Which of 12 crystals of three elements has a band gap of 5.25 eV, within 0.20 eV? We calculate the band gap for one candidate at a time, with HSE06@PBE in GPAW. The crystal structures were relaxed beforehand with another method, LDA. Here are the candidates with their known mean atomic mass:

```
candidate  structure  mean atomic mass (u)
GeSnN2          Ima2                    55
ZnCdSe2          R3m                    84
ZrSnS4          Imma                    56
MgZn2S3           Cm                    42
In2IBr            Cm                   109
GaAlP2        Pmc2_1                    40
CaZrO3          P3m1                    36
ZrSi3O8         Cmmm                    25
Lu2Si3O9    P6_3/mcm                    41
MgZnF4          Cmmm                    28
Y2InN3         P-3m1                    56
Na3PS4       P-42_1c                    29
```

For crystals of three elements, earlier results suggest that the band gap is mostly smaller when the mean atomic mass is higher. We let this guide the search.

The calculation for ZrSnS4, the first candidate, gives 1.16 eV. That is too low, so the next crystal should have a lower mean atomic mass: ZrSi3O8, with 25 u. It gives 5.14 eV. This crystal meets the target within the tolerance, and the search ends after two runs.